Selecting crystals of space group P3 by formation energy

Calculations with SevenNet-l3i5 in SevenNet 0.13.0, done one candidate at a time, are used to find which of 11 crystals of space group P3 has a formation energy of -1.827 eV/atom within 0.090 eV/atom. From earlier calculations, the mean nearest-neighbour distance of every candidate is already known:

| candidate | mean nearest-neighbour distance (Å) |
|---|---|
| Zr2SiGeO8 | 1.7394 |
| SiGe2SnO8 | 1.7123 |
| Ta2NbC3 | 2.1628 |
| K3S2O | 2.2720 |
| SiGeSn2O8 | 1.7307 |
| Mg4Ta2O9 | 1.9507 |
| AlGaI6O18 | 1.8464 |
| Si3SnO8 | 1.6488 |
| Ta3Mo3C2N | 2.1335 |
| Hf3Ta3C2N | 2.2028 |
| Si3CO8 | 1.5188 |

In earlier results for crystals of space group P3, crystals whose mean nearest-neighbour distance is larger mostly had a higher formation energy. The search follows this rule within the family.

1. Si3CO8 comes first. Its formation energy is -2.261 eV/atom.
2. The value is below the target. A candidate with a larger mean nearest-neighbour distance, Si3SnO8 at 1.6488 Å, gives -2.401 eV/atom.
3. Contrary to the rule of thumb, Si3SnO8 lands further from the target. Other factors besides mean nearest-neighbour distance play a part. With the result too low, AlGaI6O18 is chosen for its larger mean nearest-neighbour distance of 1.8464 Å. It returns -0.745 eV/atom.
4. Linear estimate: a mean nearest-neighbour distance near 1.7173 Å. The closest remaining candidate is SiGe2SnO8, at 1.7123 Å, with a result of -1.799 eV/atom.

That value meets the target of -1.827 eV/atom, so this crystal is the one looked for.